Which of 10 crystals that contain hafnium has a volume per atom of 12.60 Å³, within 0.40 Å³? The volume per atom is calculated for one candidate at a time with PBE in VASP. For all candidates, the mean atomic mass is available in advance, as follows.

| candidate | mean atomic mass (u) |
|---|---|
| HfN (P-6m2) | 96.25 |
| HfTi3N4 (Pm-3m) | 47.26 |
| ZrHf3S8 (P1) | 73.60 |
| HfBr (rock salt) | 129.20 |
| Hf3C4 (P1) | 83.36 |
| HfSi (Pnma) | 103.29 |
| HfBe3 (Cu3Au type) | 51.38 |
| LaHfO (P4/mmm) | 111.13 |
| Hf4N2O (P-3m1) | 108.28 |
| Hf3Cd (Fm-3m) | 161.97 |

For crystals that contain hafnium, previous results indicate that the volume per atom is mostly larger where the mean atomic mass is higher. The choice of candidates is guided accordingly. The first result, for Hf3Cd, is 21.49 Å³. The last value being too high, HfSi follows, with a lower mean atomic mass of 103.29 u. It returns 17.15 Å³. The value lies above the target. Moving to a lower mean atomic mass, the next choice is ZrHf3S8 (mean atomic mass: 73.60 u), with the result 26.66 Å³. For ZrHf3S8, the result departs from the target despite the trend, which indicates that factors other than mean atomic mass play a part. The search goes on. Being too high, the last result points to a lower mean atomic mass. HfTi3N4, with 47.26 u, is calculated next and gives 10.23 Å³. The straight line through the two most recent results reaches the target near a mean atomic mass of 51.06 u. HfBe3, with 51.38 u, is the closest candidate left. Its result is 12.43 Å³. With this result inside the tolerance, the crystal is identified and the search stops.